For NbWSe4 (P-3m1), I want to know at which biaxial strain in the (0001) plane the density equals 7.81 g/cm³ to within 0.02 g/cm³. I run VASP 6.6.1 with r2SCAN+D3(BJ) at a series of settings to find out. My runs are restricted to -2.4, -1.6, -0.8 and 0 %.

My first calculation was at 0 %. The result is 7.71 g/cm³. The value so far was too low. Since stretching a crystal usually lowers its density, I moved to -1.6 %, on the side this points to, and obtained 7.92 g/cm³. A straight line through the last two runs reaches the target at about -0.76 %. The nearest available setting is -0.8 %, which gives 7.81 g/cm³. Since this is within the tolerance, no further runs were needed.